Which biaxial strain in the (001) plane puts the in-plane stress of Be2Si (antifluorite) where I want it

Goal: an in-plane stress of 0.3 GPa for Be2Si (antifluorite), within 0.1 GPa, by tuning the biaxial strain in the (001) plane. Calculations: SevenNet-l3i5 in SevenNet. My runs have to be done at one of -1, -0.5, +0.5 and +1 %.

First setting tried: -1 %. Result: -0.5 GPa.

So far the result is too low. I know that more stretching needs more tensile stress, so the next setting to try was -0.5 %. It gave -0.3 GPa.

Drawing a straight line through the last two points puts the target near +1.00 %. At +1 %, the nearest available, the result is 0.6 GPa.

The linear estimate from the last two runs is about +0.50 %. I used +0.5 %, the closest setting, and got 0.3 GPa.

That matches 0.3 GPa within tolerance. Done.